This section finds, by MACE-MPA-0 calculations in MACE 0.3.16, the biaxial strain in the (001) plane at which the density of CoNi3Si8 (Cmmm) comes within 0.01 g/cm³ of 4.79 g/cm³. Calculations are available only at 0, +1, +2 and +3 %.

Run 1: +3 %, result 4.65 g/cm³. It is known that stretching a crystal usually lowers its density. As the value so far is too low, the search continued with +1 %. The result was 4.75 g/cm³. A straight line through the last two runs reaches the target at about +0.2 %. The nearest available setting is 0 %, which gives 4.79 g/cm³. The deviation from the target 4.79 g/cm³ is within the tolerance, so the search stops here.